At which strain along [0001] under uniaxial stress does the density of In2CO (R-3m) equal 7.587 g/cm³, within 0.005 g/cm³? PBE calculations in SIESTA are used to answer this. Runs are available at -2.4, -1.6, -0.8 and 0 % and at no intermediate or further settings.

The first calculation is done at 0 % and gives 7.516 g/cm³.

Because stretching a crystal usually lowers its density, a value that is too low indicates which side to search. The next setting was −1.6 %, and the result was 7.585 g/cm³.

The result is within the tolerance, which ends the search. In total, two runs were needed.